**Pressure needed for a chosen minimum direct gap in WMoO6 (Amm2)**

We look for the pressure at which WMoO6 (Amm2) has a minimum direct gap of 1.33 eV. A deviation of up to 0.01 eV is accepted. Each run is a PBEsol calculation with Quantum ESPRESSO. The crystal structures were relaxed beforehand with PBE. Only the settings 0, 1.5, 3, 4.5 and 6 GPa are available for runs.

The search begins at 0 GPa, with a result of 1.47 eV.

Run one sat at the edge of the available settings. The value it gave was too high. So the search can only move one way from here. Next up is 1.5 GPa, which gives 1.41 eV.

A straight line through the last two runs reaches the target at about 3.5 GPa. The nearest available setting is 3 GPa, which gives 1.36 eV.

A straight line through the last two points hits the target near 3.9 GPa. Running at 4.5 GPa, the closest setting, gives 1.32 eV.

The result falls within the tolerance. The search is done, with four runs in total.